**Finding the strain along [0001] under uniaxial stress at which NaSnN (P6_3mc) reaches a target volume per atom**

The goal is a volume per atom of 17.949 Å³ for NaSnN (P6_3mc), within 0.020 Å³, by adjusting the strain along [0001] under uniaxial stress. The runs below were done with revPBE in GPAW 26.7.0. Runs can be set up at -3, -2, -1 and 0 %, but not at any setting other than these.

A first run at 0 % comes out at 18.408 Å³. So far the result is too high, and because stretching a crystal usually gives it more volume, the search moves to -2 %. That run gives 18.095 Å³. Fitting a straight line to the last two runs gives roughly -2.9 %. Taking the nearest available setting, -3 %, the result is 17.947 Å³. At -3 % the result, 17.947 Å³, is close enough to 17.949 Å³, so the search ends after three runs.